## Finding the pressure that gives N2O (Pnma) a chosen minimum direct gap

Using TASK in VASP, we search for the pressure at which the minimum direct gap of N2O (Pnma) comes to 7.21 eV, allowing a deviation of 0.02 eV. The crystal structures used here come from an earlier relaxation with HSE06+D3. The calculations cover only the settings 0, 1, 2 and 4 GPa.

We start the search at 0 GPa, which gives 7.32 eV. An extreme setting starts the search, and its result exceeds the target. This leaves candidates on one side only. Among them, 2 GPa comes next and gives 7.11 eV.

From a linear estimate through the last two points, the target lies at about 1.0 GPa. At 1 GPa, the closest available setting, the calculation gives 7.20 eV. The value falls within the tolerance, which concludes the search.

The table below collects the runs just described and keeps the order in which they were carried out.

<table>
<tr><th>pressure (GPa)</th><th>minimum direct gap (eV)</th></tr>
<tr><td>0</td><td>7.32</td></tr>
<tr><td>2</td><td>7.11</td></tr>
<tr><td>1</td><td>7.20</td></tr>
</table>